## Searching crystals that contain scandium for a wanted refractive index

Suppose we need a refractive index of 2.33, within 0.03, and have 12 crystals that contain scandium to choose from. Using PBE in VASP 6.6.1, we calculate the refractive index of one candidate after another.

Here is the band gap of each candidate, as found in earlier calculations.

\begin{tabular}{lr}
\hline
candidate & band gap (eV) \\
\hline
ScAl2InN4 (P3m1) & 1.6 \\
Sc2AlGaN4 (R3m) & 0.7 \\
ScAlCu2O4 (P-3m1) & 1.8 \\
ScAlAs2 (P3m1) & 1.5 \\
ScBiSO2 (I4mm) & 1.7 \\
Sc2Al3In3N8 (Cmm2) & 1.6 \\
Sc4InN5 (I4/m) & 1.0 \\
Sc2AlInN4 (C2/m) & 1.6 \\
ScAl2N3 (Cmc2\_1) & 2.9 \\
Sc3GaO6 (R-3) & 4.1 \\
LaScBi2O6 (R3) & 3.0 \\
Y2ScInN4 (C2/m) & 1.0 \\
\hline
\end{tabular}

For crystals that contain scandium, earlier results suggest that the refractive index is mostly lower when the band gap is larger. We let this guide the search.

The calculation for Sc2Al3In3N8, the first candidate, gives 2.53. The result is above the target, so we move to a larger band gap. The crystal ScAlCu2O4, at 1.8 eV, gives 2.39. This lies above the target. A crystal with a larger band gap comes next, namely ScAl2N3 (2.9 eV), and the result is 2.33. So this is the crystal we wanted, found after three runs.